# Dependence of the band gap of GaInTeS (Pm) on the biaxial strain in the (001) plane and search for a target value

For GaInTeS (Pm), the biaxial strain in the (001) plane is sought at which a band gap of 0.840 eV is obtained, with a tolerance of 0.010 eV. All runs were carried out with PBE in VASP. Runs are possible at 0, +0.8, +1.6 and +2.4 % only, and no other settings were considered.

The search is started at 0 %, which yields 0.975 eV.

A value that was too high was obtained at the extreme setting used first, so that only one side of the range was left to be searched. The calculation with +1.6 % gave 0.837 eV.

This result meets the target within the tolerance. The search was accordingly concluded, two runs having been made in all.